Among 8 crystals that contain gallium, we look for a band gap of 1.214 eV within 0.070 eV. Candidates are run one after another, with HLE16 in VASP. Geometries were taken from an earlier relaxation with r2SCAN. Known values of the mean atomic mass for the candidates:

```
candidate           mean atomic mass (u)
AlGaCu2Te2Se2 (C2)                 79.62
Al2Ga3Sb5 (R3m)                    87.19
Al3GaC3 (Pm)                       26.67
Al2Ga3N5 (R3m)                     33.32
Ga5As3P2 (R3m)                     63.53
Al2Ga3P5 (R3m)                     41.80
Ga4C3 (R-3m)                       44.99
Al2Ga3As5 (R3m)                    63.77
```

Earlier results for crystals that contain gallium show that a higher mean atomic mass mostly goes with a smaller band gap. This guides the choice. The search begins with Al2Ga3Sb5. The result is 0.354 eV. That falls short. A lower mean atomic mass should help, so we take Al2Ga3As5 with 63.77 u. It yields 1.132 eV. The linear estimate is a mean atomic mass of about 61.30 u. The closest remaining candidate is Ga5As3P2, at 63.53 u, which gives 1.239 eV. This crystal fits, and the search is done after three runs.